At which strain along [0001] under uniaxial stress does the volume per atom of Ga3As2N (P3m1) reach 19.623 Å³, within 0.008 Å³? MACE-MPA-0 calculations in MACE answer this. Only -1, -0.5, 0, +0.5 and +1 % are available as settings for the runs.

A first run at 0 % returns 19.546 Å³. The current result is too low. We use the fact that stretching a crystal usually gives it more volume and choose +0.5 % as the next setting. This run gives 19.583 Å³. A linear estimate puts the target at about +1.04 %. The closest available setting is +1 %, which yields 19.621 Å³. This matches the target 19.623 Å³ within the tolerance, so no further run is needed. The search uses three runs.